The question is which of 9 crystals of the Cu3Au type that contain iridium has a volume per atom of 11.170 Å³, to within 0.060 Å³. We answer it with PBEsol calculations in VASP 6.6.1, one candidate at a time.

We list the known mean atomic mass of all candidates below.

| candidate | mean atomic mass (u) |
|---|---|
| NiIr3 | 158.8 |
| CrIr3 | 157.2 |
| TaIr3 | 189.4 |
| MnIr3 | 157.9 |
| Pt3Ir | 194.4 |
| VIr3 | 156.9 |
| Co3Ir | 92.3 |
| ZrIr3 | 167.0 |
| PdIr3 | 170.8 |

We rely on earlier results for crystals of the Cu3Au type that contain iridium, in which a higher mean atomic mass mostly accompanies a larger volume per atom, to select among the candidates.

1. Starting with PdIr3, we find a volume per atom of 14.172 Å³.
2. This is too high, so we turn to a crystal with a lower mean atomic mass: Co3Ir, with 92.3 u, gives 11.166 Å³.

This crystal therefore matches the target of 11.170 Å³, and the search stops after two runs.